**Screening crystals that contain aluminium for a desired density**

This section searches 12 crystals that contain aluminium for one whose density equals 3.923 g/cm³, allowing a deviation of 0.100 g/cm³. Each candidate is calculated separately in UPET with PET-MAD-S 1.6.

The following table lists the known mean atomic mass of each candidate.

| candidate | mean atomic mass (u) |
|---|---|
| TiAlWC (P-6m2) | 67.7 |
| AlGaIn2Sn8P4 (P-6m2) | 87.5 |
| AlIn5SbAs3P2 (P1) | 84.1 |
| Al2Ga2As3N (R3m) | 54.0 |
| Al3BN4 (Pmm2) | 18.5 |
| AlGa2P3 (Imm2) | 43.2 |
| Al4CuPt (I422) | 61.1 |
| AlGaIn4Sb6 (P3m1) | 107.2 |
| AlGaIn2N4 (Pm) | 47.8 |
| YAl2 (cubic Laves) | 47.6 |
| Al3GaPN3 (Cm) | 28.0 |
| Mg2AlAgS4 (I-42m) | 39.0 |

The choice of candidates draws on earlier results for crystals that contain aluminium, which indicate that a higher mean atomic mass mostly goes together with a higher density.

For Al2Ga2As3N, the first crystal considered, the density comes out as 4.515 g/cm³. This value is too high, so a crystal with a lower mean atomic mass is considered next: AlGa2P3, whose mean atomic mass is 43.2 u. It gives 3.529 g/cm³. Drawing a straight line through the two most recent results, the target corresponds to a mean atomic mass of roughly 47.5 u. Among the candidates left, YAl2, with 47.6 u, lies closest, and its calculation gives 3.900 g/cm³. The deviation from the target lies within the tolerance. This crystal is accordingly the one sought, found after three runs.